### Search for a target substitution energy among point defects in crystals that contain silicon

From a set of 14 point defects in crystals that contain silicon, a crystal with a substitution energy of 8.6 eV, within 0.1 eV, is to be found. For this, r2SCAN calculations in the unnamed plane-wave code are carried out on one candidate after another. For each candidate, the change in volume per atom has already been calculated. The values are as follows.

```
candidate   crystal structure                      defect  change in volume (%)
HfTi3Si3Ge                 Pm  Ta-doped, cell of 32 atoms                  0.01
Si7SnC8                 F-43m  In-doped, cell of 32 atoms                  2.73
ZrSiO4               I4_1/amd  Sb-doped, cell of 36 atoms                  4.24
CoNi2Si6                 Immm  As-doped, cell of 36 atoms                  1.26
PtSi                     Pnma  Cu-doped, cell of 32 atoms                 -0.62
ThRhSi3                  I4mm  Zn-doped, cell of 25 atoms                  0.49
Si2CN4                   Aea2  Ge-doped, cell of 28 atoms                 -2.18
SiS2                    I-42d  Bi-doped, cell of 48 atoms                  2.98
Mg2SiO4                 P-3m1   F-doped, cell of 42 atoms                  1.86
Si                       Ia-3  As-doped, cell of 64 atoms                  0.16
FeCo2Si               Heusler  Pb-doped, cell of 32 atoms                  3.54
TiTa2Si2               P4/mbm  Ge-doped, cell of 30 atoms                  0.48
Si3Ge2SnC2               P3m1  Sb-doped, cell of 32 atoms                  0.67
SrPt2Si                P6_222  La-doped, cell of 36 atoms                 -0.05
```

Earlier results show a trend for point defects in crystals that contain silicon: those with a larger change in volume per atom mostly have a higher substitution energy. Candidates are chosen with this in mind.

1. The first crystal taken up is Pb-doped FeCo2Si, and its substitution energy is found to be 3.6 eV.
2. The result lies below the target. Moving to a larger change in volume per atom, the next candidate is Sb-doped ZrSiO4 (4.24 %), which gives 8.5 eV.

With this result inside the tolerance, the search identifies this crystal as the one sought.